The aim is to find the shear strain between [1-100] and [11-20] at which GaInP2 (P3m1) has a band gap of 0.82 eV, to within 0.01 eV. Each trial setting is calculated with r2SCAN using GPAW 26.7.0. Runs are available at 0, +1.8, +3.6 and +5.4 % and at no other settings.

We begin at 0 % and obtain 1.02 eV. With the first run at a limit of the range and its value too high, the remaining choices all lie on one side. The run at +3.6 % yields 0.90 eV. A straight line through the last two runs reaches the target at about +6.0 %. The nearest available setting is +5.4 %, which gives 0.82 eV. This is within the tolerance, so the search is complete.